## The bulk modulus of crystals that contain oxygen and the search for a target value

Search over 11 crystals that contain oxygen for a bulk modulus of 182.93 GPa within 7.00 GPa. Method: MACE-MPA-0+D3(BJ) in MACE, one candidate per run.

From earlier calculations, the candidates have the following formation energies.

| candidate | structure | formation energy (eV/atom) |
|---|---|---|
| TeSeO6 | P2_1/c | -0.691 |
| Al4As3PO16 | I-4 | -2.311 |
| Mg2Zn3HgO6 | C2 | -1.778 |
| LaTi2AgO6 | P4/mmm | -2.931 |
| ScTiO3 | Pmn2_1 | -3.329 |
| GeSnO3 | R32 | -1.451 |
| Ca2TiPtO6 | C2/m | -2.557 |
| LuGa3O6 | Cm | -2.514 |
| Ti2GeO6 | C2 | -2.678 |
| BaTiO3 | cubic perovskite | -3.314 |
| ScAlIn2O6 | P-6m2 | -2.600 |

Among crystals that contain oxygen, a higher formation energy has mostly gone with a lower bulk modulus in earlier results, and the choice follows this. The first run, for Ca2TiPtO6, gives 170.83 GPa. Too low, hence Ti2GeO6, with formation energy -2.678 eV/atom, which is lower. It gives 14.02 GPa. Against the rule of thumb, Ti2GeO6 lands further from the target. Formation energy alone does not decide, and the search goes on. We fell short, so the next pick has a lower formation energy. That is ScTiO3, with -3.329 eV/atom, giving 189.45 GPa. ScTiO3 gives 189.45 GPa and meets the target. Total: three runs.